Which of 10 point defects in crystals that contain aluminium had a defect formation energy of 4.3 eV, within 0.2 eV? To find out, we calculated the defect formation energy of one candidate at a time, using r2SCAN in VASP 6.6.1. We began by looking up the maximum shift of a host atom of each candidate, which earlier calculations had already provided. These values are collected here.

| candidate | crystal structure | defect | max. shift of a host atom (Å) |
|---|---|---|---|
| GaAlAs2 | Cm | As vacancy (site 2 of 6), cell of 35 atoms | 0.348 |
| NbAlWC | P-6m2 | W vacancy, cell of 31 atoms | 0.086 |
| BaAl9Fe2 | P6/mmm | Al interstitial, cell of 25 atoms | 1.099 |
| Ta2Al5Ag | P4/mmm | Ag vacancy, cell of 31 atoms | 0.133 |
| Al3NiRh2 | P-3m1 | Ni-on-Rh antisite, cell of 36 atoms | 0.071 |
| Al3CoCuIr | P4mm | Cu vacancy, cell of 23 atoms | 0.069 |
| Al2SnPbO6 | R3 | Al vacancy (site 2 of 2), cell of 39 atoms | 0.547 |
| Al4SbAs2P | P3m1 | As vacancy (site 1 of 2), cell of 31 atoms | 1.030 |
| AlIn5N6 | P3m1 | In vacancy (site 2 of 5), cell of 35 atoms | 0.224 |
| TiAl | WC type | Al vacancy, cell of 35 atoms | 0.032 |

From earlier results we knew that, for point defects in crystals that contain aluminium, the defect formation energy mostly rose with the maximum shift of a host atom. So when we needed a higher defect formation energy, we looked at candidates with a larger maximum shift of a host atom.

1. We started with the Ag vacancy in Ta2Al5Ag. Its defect formation energy was 0.7 eV.
2. Since the value was too low, the next candidate needed a larger maximum shift of a host atom. We took the Al vacancy in Al2SnPbO6 (0.547 Å), which gave 7.8 eV.
3. A straight line through the last two results put the target at a maximum shift of a host atom of about 0.343 Å. Of the candidates left, the As vacancy in GaAlAs2 came nearest (0.348 Å), and it gave 4.3 eV.

Its result fell within the tolerance of the target, and we ended the search after three runs.